**Crystals of space group I-42d: search by band gap**

Among 10 crystals of space group I-42d, a crystal is sought whose band gap is 1.45 eV ± 0.10 eV. Candidates are calculated one by one with AM05 in Quantum ESPRESSO. Crystal structures were relaxed beforehand with PBEsol. For every candidate the mean atomic mass is available in advance:

```
candidate  mean atomic mass (u)
NaAlSe2                      52
TiS2                         37
In2SbAs                     107
ZrS2                         52
AlAgTe2                      98
MgHfAs2                      88
WS2                          83
SnS2                         61
SnO2                         50
MgSiAs2                      51
```

Rule from earlier results, limited to crystals of space group I-42d: a higher mean atomic mass mostly goes with a smaller band gap. This rule guides the choice. Run 1: MgSiAs2, 1.15 eV. The value is below the target, which calls for a lower mean atomic mass. TiS2, at 37 u, gives 1.41 eV. This is the crystal sought. The search is complete after two runs.